## Biaxial strain in the (001) plane required for a target product of resistivity and mean free path in LaH2 (fluorite)

Task: find the biaxial strain in the (001) plane at which the product of resistivity and mean free path of LaH2 (fluorite) reaches 16.810 ×10⁻¹⁶ Ω m², within 0.020 ×10⁻¹⁶ Ω m². Calculations with PBEsol in the unnamed plane-wave code answer this. The available settings are limited to -1, -0.5, 0, +0.5 and +1 %. No other values can be run.

At 0 %, the result is 16.772 ×10⁻¹⁶ Ω m². This is too low, and one run does not show which direction raises it. A second run at +0.5 % gives 16.849 ×10⁻¹⁶ Ω m². Look at 0 % and +0.5 %. No other setting lies between them. The target of 16.810 ×10⁻¹⁶ Ω m² falls between their results. But both results miss the tolerance. So the search ends with 0 % as the closest, at 16.772 ×10⁻¹⁶ Ω m². Drawing a straight line between the two results gives about +0.25 %.